Finding a given minimum optical phonon frequency among crystals that contain mercury

Among 13 crystals that contain mercury, the aim is one with a minimum optical phonon frequency of 46 cm⁻¹, within 5 cm⁻¹. Candidates are calculated one after another with LDA in Quantum ESPRESSO.

Below is the bulk modulus of each candidate, taken from earlier calculations.

```
candidate    structure  bulk modulus (GPa)
ZnHg2Te3         I-4m2                50.3
Hg4Te3Se         P-43m                51.4
BeHgS2             R3m                75.5
Cu2HgSiSe4       I-42m                77.3
Zn3Hg2Te4Se       Imm2                54.4
MgHgO2            R-3m               116.4
HgS           wurtzite                67.1
Cu2HgSiS4        I-42m                94.4
ZnCd2HgTe4       P-4m2                49.2
ZnCd2HgS4        P-4m2                72.0
MgHgS2             R3m                63.3
Hg2SeS            P3m1                61.4
HgF2          fluorite               119.7
```

In earlier results for crystals that contain mercury, the minimum optical phonon frequency was mostly higher where the bulk modulus was higher. I took this as the guide for the search.

1. First candidate: HgF2, giving 208 cm⁻¹.
2. Too high. I moved to a lower bulk modulus with Hg4Te3Se (51.4 GPa), which gives 15 cm⁻¹.
3. A straight line through the last two results puts the target at a bulk modulus of about 62.4 GPa. Of those left, MgHgS2 comes nearest (63.3 GPa), and it gives 43 cm⁻¹.

This is the crystal I was looking for, so the search ends here.